### Search for a target band gap among crystals of space group C2

Which of 12 crystals of space group C2 has a band gap of 4.189 eV, within 0.100 eV? The band gap is calculated with PW91 in SIESTA 5.4.2, one candidate at a time. Below, each candidate is listed with its known mean atomic mass.

| candidate | mean atomic mass (u) |
|---|---|
| CO2 | 14.7 |
| ZnCu2SnSe2S2 | 66.7 |
| Si2GeSnO8 | 31.3 |
| ScInSi2O7 | 29.8 |
| Ge3SnO8 | 38.7 |
| Si2GeO6 | 25.0 |
| Si3SnO8 | 27.6 |
| Si2GeCO8 | 22.4 |
| Y2TaNbO8 | 48.3 |
| ZrSi2GeO8 | 29.0 |
| MgZnO2 | 30.4 |
| ZnIn4CdSe8 | 90.6 |

Earlier results for crystals of space group C2 show that those with a higher mean atomic mass mostly have a smaller band gap. This trend guided the choice of candidates. The search starts with Y2TaNbO8, which gives 3.524 eV. The result falls short of the target. Ge3SnO8, whose mean atomic mass is lower at 38.7 u, follows and gives 2.359 eV. Ge3SnO8 goes against the rule of thumb and moves away from the target. Other factors than the mean atomic mass play a part, and the search goes on. With the value too low, the next candidate is CO2, with a lower mean atomic mass (14.7 u). It yields 7.234 eV. A straight line through the last two results puts the target at a mean atomic mass of about 29.7 u. ScInSi2O7 comes nearest among those left, at 29.8 u, and gives 3.369 eV. A straight line through the last two points suggests a mean atomic mass of about 26.6 u, so Si3SnO8, with 27.6 u, is next. It gives 3.091 eV. Contrary to the rule, Si3SnO8 leads away from the target. The mean atomic mass alone does not decide the outcome, and the search continues. With the value too low, the next candidate is Si2GeCO8, with a lower mean atomic mass (22.4 u). It yields 4.144 eV. This crystal meets the target of 4.189 eV, so the search stops here.